Which strain along [010] under uniaxial stress gives AlIn3N4 (C2/m) a volume per atom of 11.843 Å³? A deviation of up to 0.010 Å³ is accepted. The volume per atom is calculated with PBE in GPAW. The available settings are -1, 0, +1 and +2 %. No others can be computed.

A first calculation at 0 % gives 11.868 Å³. Current value: too high. Because stretching a crystal usually gives it more volume, we move to −1 %. Result: 11.805 Å³. Between −1 % and 0 % there is no further setting to try. Their results enclose 11.843 Å³ but lie outside the tolerance. 0 % comes closest, with 11.868 Å³. Interpolating gives roughly −0.4 %.